## Finding the pressure that gives Ge2Pb5C3 (P3m1) the wanted volume per atom

This page tracks a search: what pressure brings the volume per atom of Ge2Pb5C3 (P3m1) to 23.726 Å³, to within 0.080 Å³? The calculations use r2SCAN in VASP. We can run the calculations only at 0, 0.5, 1 and 1.5 GPa.

At 0 GPa, the first calculation yields 23.942 Å³. The current value is too high. Physics tells us that pressure lowers the volume per atom. On that basis we pick 0.5 GPa next and get 23.554 Å³. The search ends without a match. The neighbouring settings 0 GPa and 0.5 GPa bracket 23.726 Å³, yet both results miss the tolerance. 0.5 GPa comes closest at 23.554 Å³, and linear interpolation between the two puts the target at about 0.28 GPa.